**Finding the pressure at which BN (P6_3/mmc) reaches a target minimum direct gap**

To find the pressure that gives BN (P6_3/mmc) a minimum direct gap of 3.78 eV (within 0.02 eV), I ran a series of r2SCAN+rVV10 calculations in VASP. Only the following settings can be run: 0, 1.5, 3 and 4.5 GPa.

I started at 0 GPa, which gives 4.14 eV. At an end of the range, the first value was too high. There is nothing further out to try, so the search steps inward to 3 GPa, where the value is 3.88 eV.

A linear estimate based on the last two runs suggests 4.2 GPa. The closest setting is 4.5 GPa, and the calculation there gives 3.77 eV. That counts as a match for the target, and the search is finished after three runs.

To keep track, this table collects each run mentioned above in chronological order.

```
pressure (GPa),minimum direct gap (eV)
0,4.14
3,3.88
4.5,3.77
```